### Searching crystals of space group Imm2 for a wanted mean nearest-neighbour distance

Our question: which of 9 crystals of space group Imm2 has a mean nearest-neighbour distance of 2.67 Å, within 0.01 Å? We calculate the mean nearest-neighbour distance for one candidate at a time, with PBE+D3 in SIESTA 5.4.2. To guide the choice, we use the mean atomic mass. It is known for all candidates, as listed below.

| candidate | mean atomic mass (u) |
|---|---|
| Ga3SbAsP | 73 |
| Al5P4N | 27 |
| Ba3In2S3O3 | 71 |
| Al3As2P | 44 |
| In7As2P5 | 79 |
| ZnHg2Te3 | 142 |
| Ba3In2Se3O3 | 84 |
| In3SbAsP | 95 |
| Al3SbAsP | 51 |

For crystals of space group Imm2, past results show a trend. When the mean atomic mass is higher, the mean nearest-neighbour distance is mostly larger as well. We let this guide the search. The first candidate is Al3SbAsP. Its mean nearest-neighbour distance comes out at 2.49 Å. With the result below the target, the search moved to Ba3In2Se3O3, whose mean atomic mass is higher at 84 u, and obtained 2.48 Å. The result for Ba3In2Se3O3 moved away from the target. This goes against the rule of thumb. So the mean atomic mass is not all that counts. We carry on. Since the value is too low, a crystal with a higher mean atomic mass is chosen next. This is ZnHg2Te3, with 142 u, and it gives 2.73 Å. Above the target, so the next candidate should have a lower mean atomic mass. In3SbAsP, at 95 u, gives 2.67 Å. So this is the crystal that matches the target of 2.67 Å. The search ends.